This example asks at which pressure the lattice parameter a of CdP2 (Pna2_1) equals 9.897 Å, to within 0.003 Å. We answer it by calculations in MACE with MACE-MPA-0. Calculations are available only at the following settings: 0, 1, 2, 3 and 4 GPa.

The first run, at 0 GPa, gives 9.994 Å. The value so far is too high. Since pressure usually shortens the lattice parameters, the next setting should lie on the side this indicates, so we try 2 GPa. It gives 9.928 Å.

If we draw a straight line through the last two results, it meets the target near 2.9 GPa. We run at 3 GPa, the closest setting available, and obtain 9.904 Å. The change was in the right direction but not large enough. So we move further, to 4 GPa, which gives 9.887 Å. The target of 9.897 Å lies between the results for 3 GPa and 4 GPa, which are neighbouring settings, but neither result is within the tolerance. The closer of the two is 3 GPa, at 9.904 Å. A straight line between the two results reaches the target at about 3.4 GPa.